This section searches 9 crystals of three elements for one with a band gap of 5.242 eV, to within 0.080 eV. Candidates are calculated one at a time with TPSSh in VASP 6.6.1.

Earlier calculations give the mean nearest-neighbour distance for each candidate, as shown in the following table.

| candidate | structure | mean nearest-neighbour distance (Å) |
|---|---|---|
| GeSnS4 | I-4 | 2.25 |
| NaNbO3 | P4mm | 2.04 |
| KNbO3 | P4mm | 2.10 |
| GaAgTe2 | I-42d | 2.68 |
| CsNbO3 | P4mm | 2.12 |
| GaAgO2 | R-3m | 2.03 |
| NaGaTe2 | I-42d | 2.76 |
| ZnHgSe2 | Cm | 2.52 |
| SiC2N4 | Pn-3m | 1.27 |

Among crystals of three elements, earlier results show that those with a larger mean nearest-neighbour distance mostly have a smaller band gap. This trend guided the choice of candidates. The search begins with GeSnS4, for which the calculation gives 3.066 eV. Since the result lies below the target, the next candidate should have a smaller mean nearest-neighbour distance. This is SiC2N4, with 1.27 Å, and its calculation gives 5.252 eV. Since this lies within the tolerance, the crystal in question is the one sought, and the search stops after two runs.